Task: find the biaxial strain in the (001) plane at which the mean nearest-neighbour distance of AlInAs2 (P-4m2) reaches 2.525 Å, within 0.001 Å. Each trial is a PBEsol calculation in VASP 6.6.1. Keep in mind that calculations are possible at 0, +0.75, +1.5 and +2.25 % only.

The first run, at 0 %, gives 2.512 Å. So far the result is too low, and it is known that stretching a crystal usually moves its atoms apart. The search therefore continues with +1.5 % and obtains 2.524 Å. With this, the result is within the tolerance and we stop after two runs.